This section identifies which of 10 films that contain gallium reaches an ionisation energy of 4.563 eV to within 0.080 eV. Each candidate is calculated in turn with PBEsol in VASP 6.6.1. For each candidate, the band gap from earlier calculations is given below.

```
candidate           crystal structure                    film  band gap (eV)
Ga2AsP(010)                        Cm                  11.7 Å           1.20
Al2Ga2SiO8(001)                  C2/m                  22.4 Å           1.76
GaInO3(11-20)                     R3c                   5.3 Å           1.39
Ga5SbAs4(100)                    Imm2                   8.2 Å           0.86
GaCuSe2(110)                    I-42d                   9.8 Å           1.06
AlGaInAs3(10-10)                    –  7 Å, As at the surface           0.88
Al2GaAs2P(100)                   Imm2                   5.9 Å           0.22
Ga2InSb3(100)                   I-4m2                   8.9 Å           0.46
Ga2In2SbAs3(11-20)                R3m                   6.4 Å           0.23
Ga2BiSb(110)                        –  9 Å, Bi at the surface           0.27
```

Among films that contain gallium, a larger band gap mostly goes with a higher ionisation energy, according to earlier results. The search uses this trend.

GaCuSe2(110) is calculated first and gives an ionisation energy of 5.178 eV.

The value is too high. We therefore turn to Ga5SbAs4(100), whose band gap is smaller at 0.86 eV, and obtain 4.867 eV.

This is above the target, so a crystal with a smaller band gap is next: Ga2InSb3(100), with 0.46 eV. It gives 4.512 eV.

Ga2InSb3(100) gives 4.512 eV, which meets the target, and the search ends.